Task: tune the biaxial strain in the (0001) plane until PbSbAsO6 (P-31c) has a volume per atom of 14.052 Å³, within 0.030 Å³. All runs are PBEsol in VASP 6.6.1. The available settings are limited to -2.4, -1.2, 0, +1.2 and +2.4 %, and the answer must be sought among these.

We started at −2.4 % and got 13.418 Å³. With the value too low and knowing that stretching a crystal usually gives it more volume, we step over to −1.2 %. That run gives 13.576 Å³. The linear estimate says about +2.4 %. We ran the nearest available setting, +2.4 %, and got 14.040 Å³. That matches 14.052 Å³ within the tolerance. Search finished.